Looking for the biaxial strain in the (001) plane that puts the volume per atom of Pt7Ir (Cmmm) at 15.44 Å³ to within 0.01 Å³, using PET-OMat-S calculations in UPET 0.3.1. The available settings are limited to -1.5, -1, -0.5 and 0 %, and the answer must be sought among these.

At 0 % the first run comes out at 15.48 Å³.

With the value too high and knowing that stretching a crystal usually gives it more volume, we step over to −1 %. That run gives 15.39 Å³.

Going by a linear estimate, about −0.44 %. The nearest setting is −0.5 %, giving 15.44 Å³.

That matches 15.44 Å³ within the tolerance. Search finished.